Setting the Fermi velocity of CoAuAs2 (P-3m1) by way of the biaxial strain in the (10-10) plane

The question is at what biaxial strain in the (10-10) plane the Fermi velocity of CoAuAs2 (P-3m1) equals 3.61 ×10⁵ m/s, give or take 0.03 ×10⁵ m/s. Each run is a PBE calculation in VASP. Only a fixed set of settings can be run here: -1.5, 0, +1.5 and +3 %.

The first run, at 0 %, gives 4.02 ×10⁵ m/s. That is too high. One run alone does not tell which way to go, so the next is at -1.5 %. It gives 4.12 ×10⁵ m/s. That step went the wrong way, so the next run is on the other side, at +3 %. It gives 3.62 ×10⁵ m/s. That is within the tolerance, so the search stops here.

Here are the runs from this text, listed in order.

```
strain (%),mean Fermi velocity (×10⁵ m/s)
0,4.02
-1.5,4.12
3,3.62
```